## Finding the biaxial strain in the (001) plane at which CaLi2GeO4 (I-42m) reaches a target elastic constant C44

We sought the biaxial strain in the (001) plane at which the elastic constant C44 of CaLi2GeO4 (I-42m) reaches 52.67 GPa, within 0.50 GPa, using PBEsol calculations in Quantum ESPRESSO. Runs can be carried out only at 0, +1.5, +3 and +4.5 %, with no intermediate settings.

A first calculation at +4.5 % gives a value of 45.48 GPa. With the first run placed at one end of the range of settings and its result too low, all remaining candidates lie on a single side. Among them, +1.5 % comes next, and it gives 52.65 GPa. The value is within the tolerance, which ends the search.